One of 9 crystals of space group I-42m is wanted with a minimum direct gap of 2.02 eV, within 0.08 eV. Candidates are calculated one at a time with PBE, using GPAW. For every candidate, the volume per atom is known from previous calculations, as the following table shows.

| candidate | volume per atom (Å³) |
|---|---|
| Zn2GaCuSe4 | 23.16 |
| Li3PS4 | 19.99 |
| Mn2InAgTe4 | 32.44 |
| KAg2PS4 | 23.48 |
| Li3PSe4 | 23.55 |
| Zr3SnO8 | 11.58 |
| Cs3NbO8 | 20.08 |
| Li3PTe4 | 30.08 |
| NaLaTi2O6 | 11.79 |

Among crystals of space group I-42m, the volume per atom and the minimum direct gap tend to move in opposite directions in earlier results, so a larger volume per atom points to a smaller minimum direct gap. This helps decide where to look. The calculation begins with Mn2InAgTe4 and returns 1.11 eV. Since the value is below the target, the search moves to a crystal with a smaller volume per atom, namely Li3PSe4 (23.55 Å³), which gives 1.87 eV. Following a straight line through the last two points leads to a volume per atom of about 21.80 Å³. The best match left is Zn2GaCuSe4, with 23.16 Å³, and the calculation returns 0.43 eV. Contrary to the rule of thumb, Zn2GaCuSe4 lands further from the target, a reminder that the volume per atom does not tell the whole story. The search continues from here. Since the value is below the target, the search moves to a crystal with a smaller volume per atom, namely NaLaTi2O6 (11.79 Å³), which gives 2.08 eV. That falls inside the tolerance, so this is the crystal the search set out to find.